A volume per atom of 12.65 Å³, to within 0.70 Å³, is sought among 14 crystals that contain arsenic. Each candidate in turn is calculated with r2SCAN in VASP.

Known values of mean atomic mass for the candidates are as follows.

```
candidate            mean atomic mass (u)
GaIn4As5 (Cm)                          90
Ca3Ag3AsP2 (P-62c)                     65
In3AgSbAsSe2 (Pmm2)                   101
Zn2GeSnAs4 (I-4)                       78
Cs5Cd2As3 (I4/mmm)                    111
In4AsP3 (Pmm2)                         78
Al2In3Sb4As (Imm2)                     96
CuAsN2 (I-42d)                         42
Al3InBAs5 (R3m)                        58
In2SbAs (P-6m2)                       107
SnAsO4 (I-4m2)                         43
Zn3AlAs2P (P-6m2)                      58
Al2BAs3 (I-4m2)                        48
Al6Sb5As (P-62m)                       70
```

Among crystals that contain arsenic, a higher mean atomic mass has mostly gone with a larger volume per atom in earlier results, and the choice of candidates is guided by this.

The search starts with Al2In3Sb4As, which gives 31.36 Å³. The result is above the target, which points to a crystal with a lower mean atomic mass. CuAsN2, whose mean atomic mass is 42 u, gives 11.15 Å³. A straight line through the last two results puts the target at a mean atomic mass of about 46 u. Of the candidates left, Al2BAs3 comes closest (48 u), and it gives 19.70 Å³. Joining the last two results by a straight line gives a mean atomic mass of about 43 u for the target. SnAsO4, with 43 u, is the closest of those remaining and gives 12.84 Å³. This crystal matches the target within the tolerance and is the one sought.